# Which of the films with (010) faces that contain selenium meets the minimum direct gap requirement

Among 10 films with (010) faces that contain selenium, we look for one whose minimum direct gap equals 0.6 eV within 0.1 eV. GPAW calculates the minimum direct gap at the PBEsol level for one candidate at a time. Earlier calculations supply the mean nearest-neighbour distance for every candidate. The table collects these values.

| candidate | crystal structure | film | mean nearest-neighbour distance (Å) |
|---|---|---|---|
| ZnCd3Se3S(010) | Cm | 6.2 Å | 2.46 |
| Ge2SeS(010) | Cm | 9.6 Å | 2.45 |
| Ga2SeS2(010) | Cc | 13.1 Å | 2.31 |
| ZnCdSe2(010) | Cm | 10.3 Å | 2.46 |
| Li2Ga2Se3S(010) | Cm | 3.9 Å | 2.33 |
| Pb3TeSe2(010) | C2/c | 19.8 Å | 2.99 |
| Na3AlGeSe(010) | Ima2 | 6.9 Å | 2.78 |
| Zn5Te4Se(010) | Cm | 6.4 Å | 2.51 |
| BaSeS(010) | Cc | 9.6 Å | 2.53 |
| Pt2Se3S(010) | Cm | 3.7 Å | 2.27 |

For films with (010) faces that contain selenium, earlier results link a larger mean nearest-neighbour distance to a smaller minimum direct gap in most cases, and the search follows this trend.

We start with ZnCdSe2(010), which gives 1.6 eV. That is too high, so the next candidate has a larger mean nearest-neighbour distance: Na3AlGeSe(010), at 2.78 Å. It gives 0.8 eV. The result exceeds the target. We move to a larger mean nearest-neighbour distance and take Pb3TeSe2(010) (2.99 Å), which yields 0.2 eV. After three runs, the search stops with no hit. The rule that guides it points to a mean nearest-neighbour distance from 2.78 Å to 2.99 Å, and the remaining candidates all lie outside that window. Na3AlGeSe(010) comes closest, with 0.8 eV.